We look for a crystal with a density of 10.53 g/cm³ within 0.30 g/cm³ among 10 crystals of space group C2/m that contain germanium. Each candidate gets its own PBE calculation in the unnamed plane-wave code.

The mean atomic mass is known beforehand for every candidate, as the table shows.

```
candidate     mean atomic mass (u)
Ga4GeS8                       46.8
Sc2Ge3Te3Se3                  84.3
Ge2SnTe3                     107.8
NbMnGe4                       73.1
CaLi4LaGe4                    49.7
TaWSi2Ge2                     94.4
GeSn3O8                       46.4
Ge2SnS3                       60.0
W3Si4Ge2                      89.9
Si3GeO8                       23.7
```

Earlier results for crystals of space group C2/m that contain germanium show that those with a higher mean atomic mass mostly have a higher density. We use this to guide the choice. The first candidate is GeSn3O8, and its density comes out as 6.51 g/cm³. That is too low, so we take a crystal with a higher mean atomic mass: W3Si4Ge2, with 89.9 u. It gives 10.47 g/cm³. The answer is W3Si4Ge2: its value of 10.47 g/cm³ meets the target of 10.53 g/cm³ after two runs.